The task is to find the share of Sr replaced by Ba at which the density of SrMnO3 (P6_3/mmc) reaches 5.373 g/cm³, within 0.040 g/cm³. We answer it with PBE calculations in VASP 6.6.1. Here the available settings are 0, 25, 50, 75 and 100 %, and results exist for no others.

A first calculation at 50 % yields 5.648 g/cm³.

This is too high, and with a single run it is not clear which way to go, so a second run is made at 75 %. It gives 5.851 g/cm³.

On a straight line through the last two points, the target lies at about 16 %. The closest setting we can use is 25 %, and there the result is 5.451 g/cm³.

Since the last step helped without reaching the target, we continue in the same direction to 0 %. The result is 5.250 g/cm³.

No available setting meets the tolerance. The settings 0 % and 25 % are neighbours and their results bracket 5.373 g/cm³, but both miss it by too much. The best we can offer is 25 %, which gives 5.451 g/cm³, while linear interpolation between the two places the target at roughly 15 %.

The following table gathers the runs from the steps above, kept in the sequence in which they were made.

```
share replaced (%)	density (g/cm³)
50	5.648
75	5.851
25	5.451
0	5.250
```